We look for the pressure that brings the Fermi velocity of Si2SnC (Pmm2) to 8.89 ×10⁵ m/s, with a tolerance of 0.02 ×10⁵ m/s. Each run uses PBE in CP2K. You can run the calculation only at 0, 2.5, 5 and 10 GPa.

You start at 2.5 GPa and obtain 8.75 ×10⁵ m/s.

This lies too low. To learn which way the value moves, a second run at 0 GPa follows, giving 8.58 ×10⁵ m/s.

From a linear estimate, the target lies at about 4.6 GPa. You run the nearest setting, 5 GPa, which gives 8.88 ×10⁵ m/s.

With this result the search is complete.